The aim of this part was to find the pressure at which the lattice parameter a of Cu2NF (P-4m2) reached 2.72 Å, within 0.01 Å. To answer this, calculations were run with r2SCAN+rVV10 in VASP 6.6.1. Calculations could be done only for the settings 0, 5, 10 and 15 GPa, and no values between or beyond these were available.

The first run, at 10 GPa, gave 2.77 Å.

At this point the value was too high. From physics, pressure usually shortens the lattice parameters. Following this, 15 GPa was run next and gave 2.72 Å.

This was within the tolerance of the target, so the search ended.